Finding the strain along [001] under uniaxial stress that gives Ag3Pd (I4/mmm) a specified Fermi velocity

At which strain along [001] under uniaxial stress does the Fermi velocity of Ag3Pd (I4/mmm) come to 9.62 ×10⁵ m/s, within 0.02 ×10⁵ m/s? Calculations with PBE, carried out in CP2K, are used to answer this. A run may be performed at each of the settings -1.5, 0, +1.5 and +3 %, but at no other setting.

A first run is made at -1.5 %. It gives 10.05 ×10⁵ m/s. The first run, at the extreme setting, gave a value that was too high, which leaves only one direction open. The run at 0 % comes next and yields 9.89 ×10⁵ m/s. Taking the last two runs and assuming a straight line, the target is expected near +2.5 %. The nearest possible setting is +3 %, and it gives 9.62 ×10⁵ m/s. The target is thus met within the tolerance, and the search concludes after three runs.